Among 14 crystals that contain arsenic, which one reaches a volume per atom of 24.0 Å³ within 0.4 Å³? The volume per atom is calculated for a single candidate at a time, using SevenNet-0+D3(BJ) in SevenNet 0.13.0. The table below lists the known mean atomic mass of each candidate.

```
candidate           mean atomic mass (u)
MgGeAs2 (I-42d)                     61.7
Ga5Sb4As (Imm2)                     91.1
GaAlAs2 (P-4m2)                     61.6
MgCdGe2As4 (I-4)                    72.7
InAs (zinc blende)                  94.9
Sb2As2Te3Se3 (Cm)                  101.3
Al6Sb3As2P (P31m)                   59.0
Al5InAs3P3 (P1)                     47.3
Al2GaAs2P (Cm)                      50.8
LiAsO2 (P3m1)                       28.5
TaNb3As4O20 (Pm)                    38.5
Ga2In2SbAs3 (R3m)                   89.5
ZnAlAsSe (R3m)                      61.6
Ga3AlAs4 (P-43m)                    67.0
```

Earlier results for crystals that contain arsenic show that those with a higher mean atomic mass mostly have a larger volume per atom, and we use this to guide the choice.

1. Our first choice is ZnAlAsSe. Its volume per atom is 22.6 Å³.
2. The value is too low. Ga3AlAs4 has a higher mean atomic mass, namely 67.0 u, so it comes next, giving 22.9 Å³.
3. From the last two results, a straight line reaches the target at a mean atomic mass of about 86.8 u. We take Ga2In2SbAs3 (89.5 u), the nearest remaining candidate, and get 27.1 Å³.
4. The straight line through the last two results meets the target at a mean atomic mass of about 72.9 u, so MgCdGe2As4, with 72.7 u, comes next. It gives 24.9 Å³.

After four runs, the search stops without finding the crystal. The rule behind the search places its mean atomic mass between 67.0 u and 72.7 u, and no candidate left untried has a value there. The nearest we came was MgCdGe2As4, with 24.9 Å³.